We want the biaxial strain in the (001) plane at which the in-plane stress of NaLaZr2O6 (I-42m) reaches 7.51 GPa, within 0.80 GPa. SevenNet-0 calculations in SevenNet answer this. We restrict the search to the settings we can compute, which are -3, -1.5, +1.5 and +3 %.

We begin with +1.5 %. This gives 3.68 GPa.

Our current result is too low. Because more stretching needs more tensile stress, we choose +3 % next. That run gives 7.03 GPa.

That is close enough to 7.51 GPa, and we stop here after two runs.